Using VASP 6.6.1 with r2SCAN, we search for the share of Cd replaced by Zn at which Cd4Te2SeS (Amm2) reaches a band gap of 1.417 eV, within 0.020 eV. These calculations start from structures that had been relaxed with PBEsol, not with the method used for the values themselves. Calculations are available only at the following settings: 0, 25, 50, 75 and 100 %.

At 25 %, the first calculation gives 0.957 eV. This is too low, and a single run does not show which way to go. So a second run is made at 75 %. It gives 1.282 eV.

A straight line through the last two runs reaches the target at about 96 %. The nearest available setting is 100 %, which gives 1.420 eV. That is close enough to 1.417 eV, and the search stops after three runs.